# Which biaxial strain in the (001) plane brings YSc2In2N5 (Imm2) to the target minimum direct gap?

We want the biaxial strain in the (001) plane that brings the minimum direct gap of YSc2In2N5 (Imm2) to 1.53 eV, allowing 0.01 eV either way. Calculations with r2SCAN in VASP settle this. Calculations are only available at the following settings: -2, -1, 0, +1 and +2 %.

To begin with, we calculate at 0 % and get 1.42 eV. The value is too low. With a single run we cannot yet tell the direction, so the next run is at +1 %, which gives 1.48 eV. A straight line through the last two runs reaches the target at about +1.8 %. The nearest available setting is +2 %, which gives 1.53 eV. That is inside the tolerance for a target of 1.53 eV, so we stop after three runs.